This part asks at which strain along [001] under uniaxial stress the volume per atom of ZrZn2 (cubic Laves) comes to 15.42 Å³, with a tolerance of 0.01 Å³. To answer this, calculations were run with LDA in CP2K 2026.2. Only a fixed set of settings is available for the runs, namely -3, -2, -1 and 0 %.

At 0 %, the first calculation gives 15.61 Å³.

The current result is too high. From physics it is known that stretching a crystal usually gives it more volume. Following this, the next run used -2 % and gave 15.48 Å³.

Drawing a straight line through the last two results puts the target at about -2.9 %. The closest available setting is -3 %, and there the value is 15.42 Å³.

Since this lies within the tolerance, no further runs are needed.